### The biaxial strain in the (0001) plane required for a target volume per atom in SiO2 (P6_222)

The aim was to find the biaxial strain in the (0001) plane for which the volume per atom of SiO2 (P6_222) equals 13.912 Å³ within 0.010 Å³. All runs used PBEsol in VASP 6.6.1. Calculations are available only at the following settings: -1, -0.5, 0, +0.5 and +1 %.

The first setting, 0 %, gives a value of 13.856 Å³. Because stretching a crystal usually gives it more volume, a value that is too low indicates on which side the target lies. The next run was therefore made at +1 % and yielded 13.963 Å³. A linear estimate from the last two results places the target near +0.52 %. At the closest available setting, +0.5 %, we obtain 13.911 Å³. This lies within the tolerance of the target value, and the search therefore stops here.